The band gap of YScSi2O7 (C2) depends on the biaxial strain in the (010) plane. Target: 4.787 eV, tolerance 0.010 eV. Each run is a PBE calculation in Quantum ESPRESSO 7.5. Geometry relaxation was done with a different method, PBEsol, before these calculations. We can run at 0, +1, +2 and +3 % and at no other setting.

At 0 %, the first calculation gives 4.809 eV. The first run used a setting at the end of the range. Its result was too high. Only settings on one side remain. The next run uses +2 %. It gives 4.687 eV. The target lies between the results at 0 % and +2 %. Next is +1 %, between them. It gives 4.783 eV. This falls within the tolerance, and the search is done. For reference, interpolation puts exactly 4.787 eV at about +0.85 %.